This section describes a search for the pressure that brings the lattice parameter a of CaC2 (I4/mmm) to 3.67 Å, within 0.02 Å. All runs use r2SCAN in VASP 6.6.1. Calculations are available only at the following settings: 0, 5, 10, 15 and 20 GPa.

At 0 GPa, the starting point, the calculation returns 3.87 Å. With the value too high, the relation that pressure usually shortens the lattice parameters determines the side on which to continue. The run at 10 GPa returns 3.68 Å. This value agrees with the target of 3.67 Å within the tolerance, so no further run is required.